# Finding the pressure that gives Li2AgSn (F-43m) a chosen mean nearest-neighbour distance

We want to know at which pressure the mean nearest-neighbour distance of Li2AgSn (F-43m) comes to 2.6915 Å, allowing a deviation of 0.0100 Å. Calculations with PBEsol in GPAW give the answer. Keep in mind that the settings are fixed in advance. Only 0, 5, 10 and 20 GPa can be used.

We start at 0 GPa. This gives 2.8102 Å. We know that pressure usually brings the atoms closer together. With the current value too high, this points to 5 GPa as the next setting, which gives 2.7399 Å. From the last two runs, a linear estimate gives about 8.4 GPa. The run at 10 GPa, the nearest setting available, yields 2.6884 Å. This meets the tolerance, and the search finishes.